Picking a crystal by elastic constant C11 from among crystals of space group Pm-3m

Among 10 crystals of space group Pm-3m, we are looking for one with an elastic constant C11 of 131 GPa, within 10 GPa. We compute the elastic constant C11 for one crystal after another, using PET-OMAD-S in UPET. We start from what earlier calculations tell us about the mean nearest-neighbour distance of each candidate:

```
candidate  mean nearest-neighbour distance (Å)
Sc3ZrN4                                 2.2416
S                                       2.5322
Sc3AlC                                  2.4186
Lu3ZrN4                                 2.3121
Nb3MoN4                                 2.1803
ScIn3N4                                 2.3064
Ta3InC                                  2.3239
GaCd3N                                  2.4583
Ca3GeN                                  2.5733
Lu3ZrTe4                                2.9759
```

To choose the next candidate, we lean on earlier results for crystals of space group Pm-3m, which show that those with a larger mean nearest-neighbour distance mostly have a lower elastic constant C11. The first candidate is Ca3GeN, which gives 120 GPa. This is below the target. The next crystal is S, whose mean nearest-neighbour distance of 2.5322 Å is smaller. It gives 134 GPa. This is the one, so we stop the search here.